Which of 12 crystals that contain carbon has a shear modulus of 90 GPa, within 5 GPa? To answer this, the shear modulus is calculated with LDA in the unnamed code for one candidate after another.

Previous calculations provide the formation energy for all candidates, summarised here.

| candidate | formation energy (eV/atom) |
|---|---|
| Si3SnC4 (P-43m) | 0.073 |
| YTaC2 (R-3m) | -0.575 |
| Si11C (R3) | 0.088 |
| Ge3Sn4C (P-43m) | 0.367 |
| Hf4CN2 (I4/mmm) | -1.520 |
| Zr5Si2C3 (R-3m) | -0.885 |
| Si2Pb3C (I-4m2) | 0.912 |
| Sc4C3 (R-3m) | -0.344 |
| Si4Ge3C (P-43m) | 0.199 |
| SiSn3C4 (P-43m) | 0.577 |
| ZrHfC (Pmn2_1) | -0.638 |
| TaC (P6_3/mmc) | -0.453 |

For crystals that contain carbon, earlier results indicate that the shear modulus is mostly lower where the formation energy is higher. The choice of candidates follows this trend.

We start with Si11C, which gives 70 GPa. This is too low, so the next candidate has a lower formation energy: Sc4C3, whose formation energy is -0.344 eV/atom. It gives 42 GPa. The result for Sc4C3 moved away from the target, against the rule of thumb, so the formation energy does not settle the matter on its own. The search continues. Since the value is too low, the next choice is Zr5Si2C3, with a lower formation energy of -0.885 eV/atom. The result is 120 GPa. A straight line through the last two results puts the target at a formation energy of about -0.677 eV/atom. Of the candidates left, ZrHfC comes nearest, at -0.638 eV/atom, and it gives 89 GPa. This crystal meets the requirement, and the search ends here.